**Selecting crystals of space group I4/mcm by volume per atom**

Which of 11 crystals of space group I4/mcm has a volume per atom of 13.037 Å³, within 0.400 Å³? Candidates are calculated one after another with MACE-MPA-0 in MACE.

Each candidate's mean atomic mass, known beforehand, is given in the following table.

```
candidate	mean atomic mass (u)
CdPbS2	95.93
CrSb2	98.51
CaOsSe3	93.44
CaOsO3	55.66
AlGaS2	40.21
MgZrO3	32.71
InTlS2	95.83
ScAlO3	23.99
CaOsS3	65.30
LuBiO3	86.39
BaZrO3	55.31
```

For crystals of space group I4/mcm, earlier results show that the volume per atom is mostly larger where the mean atomic mass is higher. This rule guides which candidate comes next.

The search opens with LuBiO3, whose volume per atom comes out as 15.667 Å³. Since the result exceeds the target, CaOsS3 follows, its mean atomic mass being lower at 65.30 u. The result is 18.983 Å³. Against expectation, the result for CaOsS3 moves away from the target, so mean atomic mass is not the only influence. With the result too high, MgZrO3 is chosen for its lower mean atomic mass of 32.71 u. It returns 12.966 Å³. That value meets the target of 13.037 Å³, so this crystal is the one looked for.